Target: a lattice parameter a of 3.1158 Å for Hf2TiMoN4 (P4mm), give or take 0.0020 Å. The setting to find is the pressure. Calculations are done with PBE in VASP. The available settings are 0, 3, 6 and 9 GPa. There are no runs at any other setting.

The first run is at 0 GPa and gives 3.1372 Å. We know that pressure usually shortens the lattice parameters. With the current value too high, that points to 3 GPa, and the run there gives 3.1262 Å. On a straight line through the last two results, the target sits at about 5.8 GPa. At 6 GPa, the nearest setting, we get 3.1156 Å. That is within the tolerance, so the search stops here.